Crystals that contain sodium: selection by formation energy

Target: a formation energy of -2.70 eV/atom, within 0.10 eV/atom, among 15 crystals that contain sodium. Each candidate is calculated separately with SevenNet-0 in SevenNet 0.13.0.

Earlier calculations give the following values of the volume per atom for the candidates.

```
candidate   structure  volume per atom (Å³)
KNaAg2Se2          Cm                  28.0
KNaNb2O6          R3m                  13.4
NaPbAs       P4_2/mmc                  31.9
NaTaO3           Pnma                  12.1
NaLaZrHfO6      F-43m                  14.2
Na5Li3HfO6         R3                  12.2
Na2In          I4/mcm                  32.4
Na3TaNb2O9       Cmmm                  12.8
Na4LiF5          R-3m                  12.0
NaAg        CsCl type                  22.6
NaSbS2         P4/mmm                  21.8
Na2LiSbO4       P-6m2                  13.5
Na4SnO3            Cc                  17.3
Na2Mg2CO          R3m                  15.6
RbNaBeF4         P6_3                  17.1
```

Trend for crystals that contain sodium from earlier results: larger volume per atom, mostly higher formation energy. The search follows this trend. The first candidate is Na3TaNb2O9. Its formation energy comes out as -2.51 eV/atom. The result is too high. Na4LiF5, with a smaller volume per atom of 12.0 Å³, follows and gives -2.73 eV/atom. This meets the target within the tolerance, and the search among the crystals ends here.